# Finding a crystal with a given maximum zone-centre phonon frequency without LO shift among crystals of space group Amm2

Which of 17 crystals of space group Amm2 has a maximum zone-centre phonon frequency without LO shift of 629 cm⁻¹, within 30 cm⁻¹? To find out, we calculate the maximum zone-centre phonon frequency without LO shift with PET-OMat-S in UPET, one candidate at a time. Before starting, it helps to look at the mean nearest-neighbour distance of the candidates, which earlier calculations have already provided.

| candidate | mean nearest-neighbour distance (Å) |
|---|---|
| Al3NiPtMo | 2.61 |
| Sn2Pb6Te5Se3 | 3.10 |
| AlIn3BiAs3 | 2.66 |
| ZrNbZn2 | 2.66 |
| LiNi2Ag3H4 | 1.80 |
| Ni2CuAg | 2.52 |
| Si7C | 2.15 |
| Cu2AuSn | 2.70 |
| Ta2Co3Mo3 | 2.57 |
| Zr3Ru2WSi3 | 2.59 |
| ZrTiNiSi3 | 2.55 |
| Mn2Fe5Co | 2.44 |
| MnFeNi9Pt | 2.49 |
| Si3SnC4 | 1.93 |
| Ti3VW2N6 | 2.12 |
| GdScSb4 | 3.12 |
| Fe2CoNiPd2 | 2.57 |

A useful guide here comes from earlier results for crystals of space group Amm2. In these, a larger mean nearest-neighbour distance is mostly found together with a lower maximum zone-centre phonon frequency without LO shift, and we chose candidates accordingly.

Our first choice is ZrTiNiSi3, with a calculated maximum zone-centre phonon frequency without LO shift of 395 cm⁻¹.

This is too low, so we next take a crystal with a smaller mean nearest-neighbour distance: Mn2Fe5Co, whose mean nearest-neighbour distance is 2.44 Å. It gives 312 cm⁻¹.

The result for Mn2Fe5Co moved away from the target, against the rule of thumb. So the mean nearest-neighbour distance is not all that counts, and we continue the search. Since we are below the target, we look for a smaller mean nearest-neighbour distance. For Ti3VW2N6 it is 2.12 Å, and the result is 668 cm⁻¹.

The last two results define a straight line, which meets the target at a mean nearest-neighbour distance of about 2.16 Å. Of the remaining candidates, Si7C with 2.15 Å is nearest to this, and it gives 629 cm⁻¹.

This crystal fulfils the target of 629 cm⁻¹. It is the one we were looking for, found after four runs.